# A target density among crystals that contain sodium

Among 14 crystals that contain sodium, which one has a density of 3.372 g/cm³, within 0.100 g/cm³? We calculate the density one candidate at a time with MACE-MPA-0 in MACE 0.3.16. To guide the choice, this is the mean atomic mass of every candidate, already known:

```
candidate   structure  mean atomic mass (u)
Na3InS2          Pmmm                  41.3
NaLiAg2O2        C2/c                  46.3
NaBO2            Amm2                  16.4
NaNb2AgO6          R3                  41.3
NaNO2            Imm2                  17.2
NaMgAlSe3        C2/c                  51.9
Na4CuO3            Cc                  25.4
NaS2            I-42d                  29.0
NaTiCu3Se4      P-43m                  64.2
NaNbO2           R-3m                  37.0
NaScZr2O6       I-42m                  34.6
Na4Br2O        I4/mmm                  38.3
NaLiNb2O6         R3m                  31.2
BaNaRePbO6      F-43m                  65.0
```

We lean on earlier results for crystals that contain sodium here, which show that those with a higher mean atomic mass mostly also have a higher density.

1. The first candidate is NaNO2, with a density of 2.040 g/cm³.
2. Since that is too low, NaS2, with a higher mean atomic mass of 29.0 u, is next. Result: 2.022 g/cm³.
3. The result for NaS2 moved away from the target, against the rule of thumb, so the mean atomic mass isn't the whole story. Still, the search goes on. Since that is too low, Na3InS2, with a higher mean atomic mass of 41.3 u, is next. Result: 2.351 g/cm³.
4. We're below the target, so we pick NaMgAlSe3, whose mean atomic mass of 51.9 u is higher. That gives 3.389 g/cm³.

So the search stops here, since this crystal is the one we were after, found after four runs.